The task was to find the biaxial strain in the (0001) plane that brought the minimum direct gap of Al2GaAs2P (P3m1) to 2.64 eV, within 0.03 eV. Each run was a TASK calculation done in GPAW 26.7.0. As a first step, done beforehand, the crystal structures had been relaxed with PBEsol. We restricted ourselves to -1, 0, +1 and +2 %, because no calculations could be carried out at any other setting.

At 0 %, the first calculation gave 2.51 eV. The value was below the target, but a single run did not show the direction to move in. We tried +1 % next and got 2.37 eV. A linear estimate from the last two runs put the target near -0.9 %. We used -1 %, the closest setting we could take, and obtained 2.64 eV. The value lay within the tolerance, and the search was complete after three runs.